## ZnTe (zinc blende): matching a target mean nearest-neighbour distance by varying the share of Te replaced by Se

The question was at which share of Te replaced by Se the mean nearest-neighbour distance of ZnTe (zinc blende) reached 2.519 Å, within 0.009 Å. We answered it with PBE+D3(BJ) calculations in CP2K. The available settings were 0, 25, 50 and 100 %. No others could be used.

We started at 25 %. The result was 2.559 Å. That was too high. One run did not show which way to go, so we tried 100 %. It gave 2.458 Å. The linear estimate from the last two runs was about 55 %. The nearest setting we could use was 50 %. There the value was 2.524 Å. This was within the tolerance. The search stopped.